## Crystals that contain gallium: identification of a crystal with a target minimum direct gap

Among 8 crystals that contain gallium, one with a minimum direct gap of 1.1 eV (tolerance 0.1 eV) is sought. Each candidate is calculated in turn at the optB88-vdW level in SIESTA. The input structures were relaxed with r2SCAN prior to this work. Candidates and their known mean atomic masses:

```
candidate          mean atomic mass (u)
Sc2Ga2InN5 (C2/m)                  41.4
NbGaO4 (C2/m)                      37.8
AlGaIn2S5O (Cm)                    50.3
Ga2In2AsP3 (R3m)                   67.1
GaSnBr5 (Immm)                     84.0
YScGaN3 (C2/m)                     40.9
GaB4As5 (Cm)                       48.8
Ga2TeSeS (Cc)                      75.6
```

The selection uses a trend from earlier results for crystals that contain gallium: where the mean atomic mass is higher, the minimum direct gap is mostly smaller.

The search starts with Sc2Ga2InN5, which gives 2.0 eV. Since the value is above the target, AlGaIn2S5O is chosen next for its higher mean atomic mass of 50.3 u. It yields 0.7 eV. The linear estimate is a mean atomic mass of about 47.6 u. Among the candidates not yet calculated, GaB4As5 is closest with 48.8 u. It gives 1.1 eV. With 1.1 eV, GaB4As5 meets the target. No further candidates are calculated.